# YMgCu (P-62m): setting distance to the site's neighbours by share of Y replaced by Lu

This search looks for the share of Y replaced by Lu at which the distance to the site's neighbours of YMgCu (P-62m) comes to 3.1423 Å, to within 0.0004 Å. SevenNet-l3i5 calculations, run in SevenNet 0.13.0. The available settings are 0, 5.56, 11.11 and 16.67 %, and no others can be run.

The starting run, at 16.67 %, yields 3.1417 Å.

Run one sat at the edge of the available settings and came out too low. With one side left to search, 5.56 % is next. Result: 3.1452 Å.

The results at 5.56 % and 16.67 % lie on either side of the target. 11.11 % gives 3.1426 Å.

The target is met within tolerance after three runs. No further runs.